The task is to find the share of W replaced by Nb at which Ta3W5 (Pmmm) has a density of 13.5 g/cm³, to within 0.3 g/cm³. I use PET-OMat-S in UPET for the runs. The available settings are 0, 20, 60, 80 and 100 %. I cannot run the calculation at any other value.

The first run, at 80 %, gives 12.7 g/cm³.

The value is below the target. With a single run I cannot tell which direction raises it, so I try 20 % next and get 16.6 g/cm³.

From the last two runs, a linear estimate gives roughly 68 %. I use 60 %, as close as the settings allow, and get 14.0 g/cm³.

Neither 60 % nor 80 % is close enough, although the target of 13.5 g/cm³ lies between their results and no setting sits between them. The better of the two is 60 % at 14.0 g/cm³. Drawing a straight line between the two results, I estimate about 68 %.